**Screening crystals that contain tellurium by effective hole mass**

Among 13 crystals that contain tellurium, we search for an effective hole mass of 0.322 mₑ, with a tolerance of 0.020 mₑ. The effective hole mass is calculated for one candidate after another, with optB88-vdW in VASP 6.6.1.

We already have the band gap for each candidate from earlier calculations. Here they are.

```
candidate	structure	band gap (eV)
GeSb2Te4	R-3m	0.34
Al2TeSe	R3m	1.11
ZnBeTe2	Pmc2_1	1.69
Mg4TeSe3	P-43m	2.13
AlInCu2Te4	I-4	0.41
Al2CuAgTe4	I-42m	0.50
GeBi3SbTe7	P3m1	0.38
Zn4TeSe3	P-43m	0.86
NaGa2AgTe4	I-4	0.60
GeBi2Te4	R-3m	0.59
K3NaTe2O8	P-3m1	2.37
AlSiTe	R-3m	0.99
GeBi2Te4	R3m	0.36
```

Earlier results for crystals that contain tellurium show a trend. Those with a larger band gap mostly have a larger effective hole mass. I used this to choose the next candidate.

The first candidate is Al2TeSe. Its effective hole mass comes out as 0.350 mₑ. The value is too high, so the next crystal needs a smaller band gap. We try AlSiTe (0.99 eV) and get 0.313 mₑ. This is within the tolerance of the target. So this is the crystal we were looking for.